For ZnS (zinc blende), I want to know at which share of Zn replaced by Mg the longitudinal speed of sound equals 5.824 km/s to within 0.040 km/s. I run UPET with PET-OMAD-S at a series of settings to find out. Runs are possible only at 0, 25, 50, 75 and 100 %, so the answer has to come from these settings.

My first calculation was at 100 %. The result is 6.183 km/s.

Since the first value, taken at one end of the available settings, was too high, the remaining candidates all lie on a single side. Next comes 75 %, and it gives 5.824 km/s.

This result lies within the tolerance, and I ended the search at this point.